We search among 11 crystals of space group I4/mmm for one with a bulk modulus of 54.4 GPa within 6.0 GPa, computing one candidate at a time with PET-OMat-S in UPET. The following table gives the mean nearest-neighbour distance of the candidates, as obtained in earlier calculations.

| candidate | mean nearest-neighbour distance (Å) |
|---|---|
| Ta2Cu3 | 2.65 |
| In8CoCuPd2 | 2.72 |
| ZrFe2Ge2 | 2.45 |
| FeCo8Se6S2 | 2.24 |
| LaYB8C4 | 1.77 |
| Sc2GaN3 | 2.17 |
| Te5Se3 | 3.01 |
| Ga2Fe9Si | 2.45 |
| BaMnPb2 | 3.15 |
| SrMnPb2 | 3.09 |
| CaMnPb2 | 3.09 |

Among crystals of space group I4/mmm, a larger mean nearest-neighbour distance has mostly gone together with a lower bulk modulus in earlier results, and the search makes use of this. Candidate one is ZrFe2Ge2, which yields 153.6 GPa. Too high. Next comes SrMnPb2, with a larger mean nearest-neighbour distance of 3.09 Å. We obtain 27.3 GPa. The last two results define a line that meets the target at a mean nearest-neighbour distance of roughly 2.95 Å. We choose Te5Se3, with 3.01 Å, and get 58.4 GPa. This crystal matches the target of 54.4 GPa, and the search stops after three runs.